Aim of these runs: find the biaxial strain in the (0001) plane at which the mean nearest-neighbour distance of ZnCdSeS (P3m1) comes to 2.436 Å within 0.001 Å. Method: PBE, program: GPAW. The settings available to me are -1, -0.5, 0, +0.5 and +1 %, and no others.

Run 1, at 0 %, gives 2.440 Å.
The value so far is too high. Since stretching a crystal usually moves its atoms apart, I moved to -0.5 %, which gives 2.436 Å.
The result matches the target of 2.436 Å closely enough, so I end the search.